The question is which share of Se replaced by S gives Sb2Se3 (Pnma) a mean nearest-neighbour distance of 2.552 Å, to within 0.002 Å, and it is answered by PBE+D3(BJ) calculations in VASP. Calculations are available only at 0, 33.3, 66.7, 91.7 and 100 %, so the answer has to be chosen from among these settings.

At 0 %, the first run gives a value of 2.692 Å.

We started at one end of the available settings, and the value there is too high. Only the settings on the opposite side can help, so the next run uses 66.7 % and yields 2.575 Å.

A straight line through the last two runs reaches the target at about 79.8 %. The nearest available setting is 91.7 %, which gives 2.551 Å.

That is close enough to the target, and the search is complete after three runs.